# Determination of the biaxial strain in the (0001) plane at which Bi3Te2Se (P3m1) attains a target mean nearest-neighbour distance

The aim was to find the biaxial strain in the (0001) plane for which the mean nearest-neighbour distance of Bi3Te2Se (P3m1) equals 3.032 Å to within 0.001 Å. To this end, PBE+D3(BJ) calculations were run with VASP. Runs are available at -1, -0.5, 0, +0.5 and +1 % only.

Initially, 0 % was used, and 3.037 Å was obtained. A value that is too high has been obtained up to this point. Since stretching a crystal usually moves its atoms apart, the setting -1 % is selected next, and the result is 3.028 Å.

A straight line through the last two runs reaches the target at about -0.56 %. The nearest available setting, -0.5 %, was used next and gave 3.032 Å. The tolerance is met, and the search is concluded with three runs in total.